**Worked example: choosing among crystals of three elements by transverse speed of sound**

The task is to pick from 11 crystals of three elements the one whose transverse speed of sound comes within 0.050 km/s of 4.221 km/s. Calculations with PW91 in GPAW 26.7.0 are run for one candidate at a time.

We start from what earlier calculations have already established, namely the mean nearest-neighbour distance of each candidate, given in the table that follows.

| candidate | mean nearest-neighbour distance (Å) |
|---|---|
| GaAl3As4 (P-43m) | 2.4817 |
| Na2HF (P4/mmm) | 2.3639 |
| GaAlAs2 (P-4m2) | 2.4834 |
| MgZnO2 (P4/mmm) | 2.1399 |
| ScInN2 (P4/mmm) | 2.2942 |
| Na4H3F (Pm-3m) | 2.3882 |
| Ga3AlAs4 (P-43m) | 2.4851 |
| BaSnO3 (cubic perovskite) | 2.2570 |
| Al4SbAs3 (P-43m) | 2.5196 |
| CaSnO3 (cubic perovskite) | 2.1926 |
| Na4HF3 (Pm-3m) | 2.3514 |

For crystals of three elements, earlier results indicate that mean nearest-neighbour distance and transverse speed of sound mostly run against each other. A larger mean nearest-neighbour distance tends to mean a smaller value of transverse speed of sound, and we let this steer the search. The first candidate is Al4SbAs3, and its transverse speed of sound comes out as 3.122 km/s. We are below the target and therefore move to a smaller mean nearest-neighbour distance. For CaSnO3, at 2.1926 Å, we find 4.048 km/s. This is too low, so we turn to a crystal with a smaller mean nearest-neighbour distance: MgZnO2, whose mean nearest-neighbour distance is 2.1399 Å. It gives 4.193 km/s. We have therefore found the crystal we were looking for, after three runs in total.